Sr2NbRuO6 (I4/m): setting the mean nearest-neighbour distance by means of biaxial strain in the (001) plane

The question addressed here is which biaxial strain in the (001) plane gives Sr2NbRuO6 (I4/m) a mean nearest-neighbour distance of 2.1375 Å, with a tolerance of 0.0006 Å. The answer is obtained from MACE-MPA-0 calculations in MACE. Runs can be carried out at -1.5, -0.75, 0, +0.75 and +1.5 % only.

An initial calculation at 0 % yields 2.1426 Å. With the value too high, the relation that stretching a crystal usually moves its atoms apart determines the side on which to continue. The run at -0.75 % returns 2.1373 Å. This value agrees with the target of 2.1375 Å within the tolerance, so no further run is required. Interpolation between the calculated points places the exact value of 2.1375 Å at approximately -0.722 %.